**Finding the biaxial strain in the (010) plane that gives MoTeO6 (Pmn2_1) a desired volume per atom**

At which biaxial strain in the (010) plane does the volume per atom of MoTeO6 (Pmn2_1) come to 12.033 Å³, within a tolerance of 0.007 Å³? To answer this, a series of rev-vdW-DF2 calculations was run in VASP. Calculations are available only at -1.5, -1, -0.5 and 0 %, so the answer can be given only in terms of these settings.

At 0 %, the initial run produces 12.168 Å³.

The present value is too high. Given that stretching a crystal usually gives it more volume, the appropriate step is towards -0.5 %, and the run at that setting returned 12.122 Å³.

A straight line through the last two runs reaches the target at about -1.47 %. The nearest available setting is -1.5 %, which gives 12.032 Å³.

The target is met at -1.5 %, where the value comes to 12.032 Å³, and three runs were needed in all.